The aim is to find the pressure at which H5C9SClO (P-1) has a band gap of 2.014 eV (within 0.007 eV), using HSE06+D3 calculations carried out with VASP 6.6.1. Only the settings 0, 0.5, 1 and 2 GPa were accessible in the calculations.

The first run, at 0 GPa, gives 2.067 eV. At the outermost setting the value already exceeded the target, which leaves settings on one side only. Of these, 1 GPa is run next, with a result of 1.994 eV. A straight line through the last two runs reaches the target at about 0.73 GPa. The nearest available setting is 0.5 GPa, which gives 2.028 eV. Between the adjacent settings 0.5 GPa and 1 GPa the results enclose 2.014 eV without either lying within the tolerance. A linear estimate between them gives about 0.71 GPa. The closest of the computed results is 2.028 eV, obtained for 0.5 GPa.